# Candidates among elemental crystals for a chosen Grüneisen parameter

The aim is to find which of 10 elemental crystals has a Grüneisen parameter of 2.218, to within 0.050. The Grüneisen parameter is calculated for one candidate at a time with PBE in VASP.

The candidates and their bulk modulus, taken from earlier calculations, are shown below.

| candidate | bulk modulus (GPa) |
|---|---|
| Ge (diamond) | 59.74 |
| Zr (fcc) | 90.28 |
| Mo (bcc) | 260.57 |
| Hf (hcp) | 108.31 |
| Al (fcc) | 78.44 |
| Os (hcp) | 407.74 |
| Li (hcp) | 14.03 |
| V (bcc) | 182.83 |
| Li (fcc) | 14.03 |
| Ta (bcc) | 196.46 |

For elemental crystals, previous results suggest that the Grüneisen parameter is mostly larger when the bulk modulus is higher, and the candidates are chosen with this in mind.

The first candidate is Ta, with a Grüneisen parameter of 1.843. This is too low, so a crystal with a higher bulk modulus is tried next: Mo, whose bulk modulus is 260.57 GPa. It gives 1.702. For Mo the result moves away from the target, which shows that the bulk modulus does not decide everything. As the result is too low, the search moves to a higher bulk modulus, choosing Os (407.74 GPa). This gives 2.229. This is the crystal being sought, so the search ends here.